Which of 10 single layers has an ionisation energy of 5.25 eV, within 0.06 eV? To find out, I calculated the ionisation energy for one candidate at a time. I used PBE in Quantum ESPRESSO. Before these calculations, all structures were relaxed with LDA. Earlier calculations provide the band gap of all candidates. These values are listed below.

```
candidate  band gap (eV)
BiSbTe3             0.83
TiPbBr6             1.48
MnSnP2S6            0.94
BiSbSe3             0.61
GaSBr               1.49
MnSnP2Se6           0.68
MoS2                1.88
TiO2                2.89
NbReW2S8            1.78
CrSBr               0.54
```

Earlier results for single layers show a trend. Those with a larger band gap mostly have a higher ionisation energy. We use this to guide the choice.

For the first run, I chose BiSbTe3. Its calculated ionisation energy is 5.05 eV. This result is too low. So the next candidate should have a larger band gap. I chose MnSnP2S6, with a band gap of 0.94 eV. It gives 5.24 eV. This crystal meets the target. No further candidates need to be checked.